For Sr2TiBr2N2 (I4/mmm), the pressure is sought at which the minimum direct gap comes to 0.389 eV, with a tolerance of 0.004 eV. The runs are PBE calculations performed in FLEUR. The calculations were performed on structures relaxed beforehand with PBEsol. The available runs are restricted to 0, 5, 10, 15 and 20 GPa, and no intermediate settings can be computed.

The search begins at 0 GPa, where the value is 0.467 eV. The search began at an extreme of the available settings. The value obtained there was too high, which leaves only settings on one side. Of these, 10 GPa is taken next and gives 0.415 eV. A straight line through the last two runs reaches the target at about 15.0 GPa. The nearest available setting, 15 GPa, gives 0.398 eV. The last step was in the correct direction but too small. A further step to 20 GPa yields 0.377 eV. The available settings do not include one that reaches 0.389 eV within the tolerance. The results for the neighbouring settings 15 GPa and 20 GPa lie on either side of it, with 15 GPa the closer at 0.398 eV. Linear interpolation between these results gives about 17.1 GPa.